At which biaxial strain in the (0001) plane does the in-plane stress of TaSi4C5 (P3m1) reach 7.8 GPa, within 0.8 GPa? I ran r2SCAN calculations in VASP to find out. The runs are limited to the following settings: -1.5, -0.75, +0.75 and +1.5 %.

The first calculation, at -0.75 %, gives -4.2 GPa.

The value so far is too low. Since more stretching needs more tensile stress, the next run goes to +0.75 %, which gives 4.0 GPa.

A straight line through the last two runs reaches the target at about +1.45 %. The nearest available setting is +1.5 %, which gives 7.7 GPa.

Good enough. The search ends here, after three runs in total.